We seek the biaxial strain in the (0001) plane for which the calculated density of Co2NiRu2Si10 (R3m) equals 5.28 g/cm³ within 0.01 g/cm³. All runs use r2SCAN in VASP. The admissible settings are 0, +1, +2 and +3 %, and no values between them are computed.

At +3 %, the starting point, the result is 5.24 g/cm³.
The value so far is too low. Since stretching a crystal usually lowers its density, the next setting is +1 %, which gives 5.34 g/cm³.
From a linear estimate based on the last two runs, the target should be reached at roughly +2.2 %. The nearest available setting is +2 %, so the next run is made there. It gives 5.29 g/cm³.
This meets the target of 5.28 g/cm³ within the tolerance. The search is complete.